This part records a search among 15 films that contain zirconium for a minimum direct gap of 1.63 eV, within 0.10 eV. Each candidate was calculated on its own with r2SCAN in VASP. The table below lists the mean nearest-neighbour distance of each candidate, taken from earlier calculations.

| candidate | crystal structure | film | mean nearest-neighbour distance (Å) |
|---|---|---|---|
| ZrBN2Cl(100) | I-4m2 | 7.8 Å | 1.733 |
| ZrS2(100) | Pca2_1 | 6.4 Å | 2.426 |
| ZrTiO4(001) | P2_1 | 10.3 Å | 1.970 |
| Zr2HfTiO8(010) | Cmmm | 6.8 Å | 1.951 |
| ZrHfO4(001) | P-42_1m | 12.9 Å | 2.002 |
| ZrSe2(100) | Pca2_1 | 10.0 Å | 2.591 |
| ZrSiSe(100) | P4/nmm | 7.2 Å | 2.613 |
| ZrHfSe4(010) | P2_1/m | 7.9 Å | 2.552 |
| ZrHfTi2O8(100) | Imm2 | 10.1 Å | 1.920 |
| ZrHfS4(100) | I-4m2 | 5.1 Å | 2.415 |
| Cs2ZrI6(111) | Fm-3m | 13.3 Å | 3.139 |
| Zr2HfS6(11-20) | P-3m1 | 7.0 Å | 2.465 |
| ZrSO(100) | P4/nmm | 3.6 Å | 2.265 |
| ZrSeS(110) | Imma | 5.3 Å | 2.474 |
| ZrGeO4(001) | I4_1/a | 5.3 Å | 1.832 |

Among films that contain zirconium, the earlier calculations mostly pair a larger mean nearest-neighbour distance with a smaller minimum direct gap. I applied this rule only to films that contain zirconium when choosing the next candidate.

The first candidate was ZrGeO4(001). Its minimum direct gap came out as 4.44 eV. To bring the value down, I turned to a crystal with a larger mean nearest-neighbour distance. That was ZrSiSe(100), at 2.613 Å, which gave 0.25 eV. The last two results place the target at a mean nearest-neighbour distance of about 2.356 Å on a straight line. Nearest among the remaining crystals is ZrHfS4(100) (2.415 Å), which gave 1.91 eV. Following a straight line through the last two results leads to a mean nearest-neighbour distance of about 2.448 Å. I ran Zr2HfS6(11-20), the nearest remaining candidate at 2.465 Å, and obtained 1.44 eV. Too low. I picked ZrS2(100) next, with a smaller mean nearest-neighbour distance of 2.426 Å, and obtained 1.63 eV. With this result within the tolerance, the search is over after five runs, and this is the crystal I was after.